We want the lattice parameter c of WSi2 (I4/mmm) to be 7.716 Å, within 0.007 Å. The question is which pressure gives this. Calculations with PBEsol in VASP answer it. A calculation is possible at 0, 4, 8, 12 and 16 GPa, but at no other setting.

The first run is at 0 GPa. It gives 7.820 Å. We have a value that is too high. It is known that pressure usually shortens the lattice parameters. This points to 8 GPa as the next setting. That run gives 7.749 Å.

A linear estimate from the last two runs gives about 11.7 GPa. The nearest available setting is 12 GPa. There we get 7.717 Å. This value is close enough to the target of 7.716 Å. The search stops here.